## Search among crystals that contain lead for a set minimum direct gap

Which of these 11 crystals that contain lead has a minimum direct gap of 0.56 eV, within 0.10 eV? We calculate the minimum direct gap one candidate at a time, using PBE in the unnamed code.

Earlier runs already give the formation energy for all candidates. See the table.

```
candidate,formation energy (eV/atom)
Cs2NaPb3I9 (P-3m1),-1.03
Be3PbO4 (P-62c),-2.23
SrPb2F6 (I4/mmm),-2.74
Pb3TeS2 (P-3m1),-0.49
ZrHfPb2O6 (Fm-3m),-2.45
CaPb2Cl6 (I4/mmm),-1.46
Cs2TlPb3I9 (P-3m1),-0.98
CaZr2PbO6 (P4/mmm),-2.77
ZrTiPb2O6 (Fm-3m),-2.35
Li2PbSb2O7 (I4/mmm),-1.46
K2SnPbI6 (P4/mmm),-0.98
```

Earlier results on crystals that contain lead are used here. In that group, the minimum direct gap is mostly smaller where the formation energy is higher.

The first run is on ZrTiPb2O6. It gives 2.52 eV. Above target. Next candidate: Cs2NaPb3I9, whose formation energy is higher at -1.03 eV/atom. Result: 1.52 eV. The result is above target. We move to a higher formation energy and pick Pb3TeS2 (-0.49 eV/atom). Result: 0.62 eV. This is the crystal in question, and the search is done.